Finding the pressure that gives CoS2 (Pa-3) a chosen density of states near the Fermi level

At what pressure does the density of states near the Fermi level of CoS2 (Pa-3) reach 0.60 states/eV per atom, within 0.01 states/eV per atom? We answer this with calculations using PBEsol in VASP. Only the following settings are available for runs: 0, 1.5, 3 and 4.5 GPa.

The run at 0 GPa comes first and gives 0.58 states/eV per atom. An initial calculation at the limit of the range gave a value below the target. Only settings in one direction are therefore left, and 3 GPa follows with 0.69 states/eV per atom.

Between 0 GPa and 3 GPa the value must pass the target. Trying 1.5 GPa, we get 0.60 states/eV per atom. The value falls within the tolerance, so no further runs are needed. In all, the search took three runs.